### Finding the share of Rb replaced by Li that gave RbI (rock salt) a set Debye temperature

Goal: a Debye temperature of 117.11 K (within 4.00 K) for RbI (rock salt), to be reached by adjusting the share of Rb replaced by Li. All runs used PBEsol in VASP 6.6.1. Settings available for the runs: 0, 25, 50, 75 and 100 %. Nothing in between could be run.

First run at 50 %: 133.07 K.

Since the value was too high and one run gave no direction, the next run was placed at 25 %. Result: 119.24 K. The search ended here, since the result was inside the tolerance. Total: two runs.